Which of the crystals that contain selenium reaches a wanted transverse speed of sound

The question is which of 13 crystals that contain selenium reaches a transverse speed of sound of 1.963 km/s, within 0.090 km/s. I compute the candidates one by one with MACE-MPA-0 in MACE 0.3.16.

The table gives the known mean atomic mass of each candidate.

```json
[
  {"candidate": "Li8Se3S (Pm-3m)", "mean atomic mass (u)": 27},
  {"candidate": "CaTiSeO2 (P4/mmm)", "mean atomic mass (u)": 40},
  {"candidate": "Sn4Te2SeS5 (Cm)", "mean atomic mass (u)": 81},
  {"candidate": "CsErSe3S (Aem2)", "mean atomic mass (u)": 95},
  {"candidate": "Cu3Se2S (Cmcm)", "mean atomic mass (u)": 63},
  {"candidate": "Nb2Se5 (Pbam)", "mean atomic mass (u)": 83},
  {"candidate": "Mg3SeO6 (R-3)", "mean atomic mass (u)": 25},
  {"candidate": "Cd4Te2SeS (P3m1)", "mean atomic mass (u)": 102},
  {"candidate": "CuGeBiSe (R3m)", "mean atomic mass (u)": 106},
  {"candidate": "RuTeSe (Pmn2_1)", "mean atomic mass (u)": 103},
  {"candidate": "LiAgB2Se4 (I-4)", "mean atomic mass (u)": 57},
  {"candidate": "Cd3SeS2 (P-3m1)", "mean atomic mass (u)": 80},
  {"candidate": "Ba4Se3S (Pm-3m)", "mean atomic mass (u)": 102}
]
```

My choice was guided by earlier results for crystals that contain selenium. In these, a higher mean atomic mass mostly comes with a lower transverse speed of sound. Mg3SeO6 comes first, and its transverse speed of sound is 4.402 km/s. Too high, so next comes Cd4Te2SeS with a higher mean atomic mass of 102 u, giving 1.589 km/s. A straight line through the last two results puts the target at a mean atomic mass of about 92 u. Of the remaining candidates, CsErSe3S comes nearest (95 u), and it gives 1.797 km/s. The last two results, joined by a straight line, suggest a mean atomic mass of about 89 u. I take Nb2Se5 (83 u) as the nearest candidate left and get 1.207 km/s. The result for Nb2Se5 moved away from the target, against the rule of thumb, so the mean atomic mass is not all that counts. I continue the search. Since the value is below the target, I choose LiAgB2Se4, whose mean atomic mass is lower at 57 u. Its result is 2.091 km/s. From a straight line through the last two points, the target should lie at a mean atomic mass of about 61 u. Among the remaining crystals, Cu3Se2S at 63 u is closest. It gives 1.987 km/s. With this result, the search is complete. This is the crystal I was after.